### The biaxial strain in the (110) plane that gives LuS (rock salt) a chosen mean nearest-neighbour distance

Here, PET-OMat-S calculations in UPET locate the biaxial strain in the (110) plane that gives LuS (rock salt) a mean nearest-neighbour distance of 2.6596 Å to within 0.0040 Å. Runs are possible at -3, -2, -1 and 0 % only.

Starting at 0 %, the calculation gives 2.6887 Å. The value so far is too high. Since stretching a crystal usually moves its atoms apart, the search moves to -1 %, which gives 2.6618 Å. This meets the target of 2.6596 Å within the tolerance, so no further run follows.